I ask at which pressure the band gap of YTaO4 (P-4m2) reaches 2.17 eV, within 0.01 eV, and answer it with PBEsol calculations in SIESTA 5.4.2. I can only run calculations at the following settings: 0, 4, 8, 12 and 16 GPa.

The first run, at 16 GPa, gives 2.05 eV. The first run used a setting at one end of the available range, and its result was too low. Only the settings on one side of it are left, so I run 12 GPa next. It gives 2.13 eV. That moved toward the target without reaching it. I continue in the same direction to 8 GPa and get 2.19 eV. Since the settings 8 GPa and 12 GPa are adjacent and bracket 2.17 eV without either coming within the tolerance, no setting satisfies the target. I take 8 GPa, with 2.19 eV, as the closest result. Linear interpolation between the two suggests about 9.3 GPa.